**Identification of a crystal with a target lattice parameter a among crystals of space group F-43m that contain oxygen**

Calculations with SevenNet-l3i5+D3(BJ) in SevenNet are used to search 10 crystals of space group F-43m that contain oxygen for one with a lattice parameter a of 8.4504 Å, within 0.0200 Å. Only one candidate is calculated at a time. For all candidates, the mean atomic mass is known in advance. The values are as follows.

```
candidate	mean atomic mass (u)
BaNaHfNbO6	52.77
GeCO4	24.77
TiSiO4	23.32
BaCaZrTiO6	41.25
BaNaCeSbO6	51.82
HfSiO4	45.10
GeSnO4	42.56
NaCaHfNbO6	43.05
SnSiO4	35.13
ZrSiO4	30.55
```

The selection is guided by earlier results for crystals of space group F-43m that contain oxygen, in which a higher mean atomic mass mostly accompanies a larger lattice parameter a.

A first calculation is made for HfSiO4, giving 8.2323 Å. The value lies below the target. A candidate with a higher mean atomic mass is therefore needed, and BaNaCeSbO6, with 51.82 u, is calculated, giving 8.4358 Å. This crystal meets the target within the tolerance, and no further candidates are examined after two runs.